Target: an ionisation energy of 5.41 eV, within 0.10 eV. Candidates: 9 films with (11-20) faces. Method: r2SCAN+D4 in the unnamed code, one candidate per run.

Values of band gap for each candidate, from earlier calculations, are listed below.

| candidate | crystal structure | film | band gap (eV) |
|---|---|---|---|
| Zn2Cd2SeS3(11-20) | R3m | 6.0 Å | 2.29 |
| GaAlAs2(11-20) | P3m1 | 16.0 Å | 1.47 |
| MgCdS2(11-20) | P3m1 | 8.1 Å | 3.01 |
| Li4CuAgSb2(11-20) | R3m | 4.6 Å | 0.56 |
| Ga2O3(11-20) | R-3 | 7.6 Å | 2.76 |
| GaSb(11-20) | wurtzite | 10.8 Å | 1.11 |
| CaCu2S2(11-20) | P-3m1 | 3.8 Å | 1.76 |
| AlN(11-20) | wurtzite | 6.3 Å | 3.39 |
| In3P2N(11-20) | P3m1 | 7.9 Å | 0.97 |

Earlier results for films with (11-20) faces show that those with a larger band gap mostly have a higher ionisation energy. This guides the choice of candidates.

Ga2O3(11-20) is calculated first and gives 7.98 eV. Too high. Moving to a smaller band gap, the next run is In3P2N(11-20) (band gap 0.97 eV), with a result of 5.40 eV. With this result the target of 5.41 eV is met. This is the crystal sought.